Out of 15 crystals of space group P6_3/mmc we seek one whose Debye temperature is 381.47 K to within 20.00 K, computing the Debye temperature for one candidate at a time with MACE-MPA-0 in MACE 0.3.16.

The following values of mean nearest-neighbour distance come from earlier calculations on the candidates.

```
candidate  mean nearest-neighbour distance (Å)
Hf4Al3C6                                  2.16
Ti2RuC                                    2.25
Nb4Al3C6                                  2.11
Hf2RuC                                    2.40
Ta2Ga                                     2.70
ScAuSn                                    2.87
W2GeC                                     2.27
Zr2RuC                                    2.43
Nb2RuC                                    2.34
ThAl3                                     2.85
GdTlHg                                    3.09
V3AlC2                                    2.13
RbGaTe2                                   3.08
YScO3                                     2.12
Sb2CS                                     2.60
```

A guide for the search comes from earlier results for crystals of space group P6_3/mmc. Within this group, a larger mean nearest-neighbour distance mostly goes with a lower Debye temperature. The first run is for ScAuSn and gives 253.12 K. The result lies below the target, which points to a smaller mean nearest-neighbour distance. The next candidate is Ta2Ga, with 2.70 Å, and it gives 289.80 K. A linear estimate from the last two results places the target near a mean nearest-neighbour distance of 2.28 Å. The closest remaining candidate is W2GeC, with 2.27 Å, which yields 338.68 K. The value is too low, so the search turns to a smaller mean nearest-neighbour distance: Hf4Al3C6, at 2.16 Å, gives 586.89 K. A straight line through the last two results puts the target at a mean nearest-neighbour distance of about 2.25 Å. Of the remaining candidates, Ti2RuC comes nearest (2.25 Å), and it gives 382.04 K. With this the search is complete. This crystal meets the target of 381.47 K within the tolerance.